We run UPET with PET-MAD-S 1.6 on LuNbO4 (P-4m2) and change the pressure until the lattice parameter a lands on 3.4778 Å, within 0.0040 Å. Here the calculations cover 0, 5, 10, 15 and 20 GPa and no other settings.

The first run, at 5 GPa, gives 3.5182 Å. Right now we are too high. Here the physics helps: pressure usually shortens the lattice parameters. That points us to 10 GPa, which gives 3.4978 Å. We take a linear estimate through the last two runs: about 14.9 GPa. The nearest available setting, 15 GPa, gives 3.4792 Å. We are within the tolerance now, so we can stop. In total it takes three runs.